# Target volume per atom of Zn5TeSeS3 (Imm2) and the corresponding biaxial strain in the (001) plane

Calculations with LAK in VASP were used to find the biaxial strain in the (001) plane at which Zn5TeSeS3 (Imm2) attains a volume per atom of 22.49 Å³, within 0.01 Å³. The settings available for the runs are limited to -1.5, -1, -0.5 and 0 %.

At −1 %, the first calculation yielded 22.59 Å³.

The result up to this point was too high. This, together with the fact that stretching a crystal usually gives it more volume, led to −1.5 % being calculated next, and 22.49 Å³ was obtained. This lies within the tolerance, and the search was ended after two runs.